## Finding a crystal with a target Young's modulus among crystals of space group P-4m2

Here the search is over 10 crystals of space group P-4m2 for a Young's modulus of 32.04 GPa, allowing 4.00 GPa. The calculations are done one at a time with r2SCAN in GPAW 26.7.0.

The volume per atom values below come from earlier calculations, one for each candidate.

| candidate | volume per atom (Å³) |
|---|---|
| Li2Ga2SiGe | 17.23 |
| GaInAs2 | 25.55 |
| SiGe3 | 22.14 |
| Si3Ge | 20.82 |
| Li2Mg2BiAs | 22.70 |
| Al3CuAs2Se2 | 22.33 |
| SiPb3 | 35.44 |
| HgZnTe2 | 31.77 |
| B2AsP | 12.66 |
| ZnGeAs2 | 22.44 |

In crystals of space group P-4m2, the volume per atom and Young's modulus have tended to move in opposite directions in earlier results: a larger volume per atom mostly means a lower Young's modulus. That guides the search. The first candidate is Li2Ga2SiGe, with a Young's modulus of 115.01 GPa. Since the result is too high, I moved to a crystal with a larger volume per atom, namely Li2Mg2BiAs (22.70 Å³), which gives 75.62 GPa. Too high, so the next choice is GaInAs2, whose volume per atom is larger at 25.55 Å³. The result is 91.91 GPa. The rule of thumb fails for GaInAs2, whose result is further off. The volume per atom is only part of the picture, so the search continues. Since the result is too high, I moved to a crystal with a larger volume per atom, namely HgZnTe2 (31.77 Å³), which gives 49.09 GPa. Fitting a straight line to the last two results suggests a volume per atom of about 34.25 Å³. Among the remaining candidates, SiPb3 (35.44 Å³) is nearest, and it gives 33.12 GPa. This crystal matches the target within tolerance, which ends the search.